**Finding the strain along [100] under uniaxial stress that gives MnCdTe2 (Cm) the wanted band gap**

This search looks for the strain along [100] under uniaxial stress at which the band gap of MnCdTe2 (Cm) hits 1.531 eV to within 0.001 eV, using PBE+U as implemented in VASP 6.6.1. We did not relax the structures again here. They come from an earlier relaxation with PBEsol. The setup allows runs at -1.5, 0, +1.5 and +3 % and at nothing in between.

Starting point: 0 %, which gives 1.528 eV. We are below the target and do not yet know which way to move. So the next run is at +3 %, which gives 1.407 eV. The value moved away from the target, so we switch sides and run at -1.5 %. The result is 1.531 eV. This is within the tolerance, and the search is complete after three runs.